### A search of crystals of three elements by band gap

Which of 10 crystals of three elements has a band gap of 1.431 eV, within 0.070 eV? To find out, I calculated the band gap for one candidate at a time. I used LAK in VASP. These calculations start from structures that had already been relaxed with rev-vdW-DF2.

The table below shows the known mean atomic mass of each candidate.

| candidate | structure | mean atomic mass (u) |
|---|---|---|
| Ge4TeSe3 | Cmc2_1 | 82 |
| SrSn3O4 | Cm | 63 |
| GePb4C3 | P6_3mc | 117 |
| Sc2Ge2O5 | P-3m1 | 35 |
| V2TeSe2 | R3m | 77 |
| CuPbO2 | P4/nmm | 76 |
| MgSn3O4 | P4mm | 56 |
| MnH2O2 | C2/m | 18 |
| B2CO | P3m1 | 12 |
| PdSeO3 | P2_1/m | 47 |

The choice of candidate follows earlier results. For crystals of three elements, the band gap mostly falls as the mean atomic mass rises.

1. I started with Ge4TeSe3. The calculation gives 0.733 eV.
2. The result falls short of the target. The next crystal needs a lower mean atomic mass. MgSn3O4 fits this with 56 u. Its result is 1.411 eV.

The target of 1.431 eV is met within the tolerance. The search over crystals took two runs.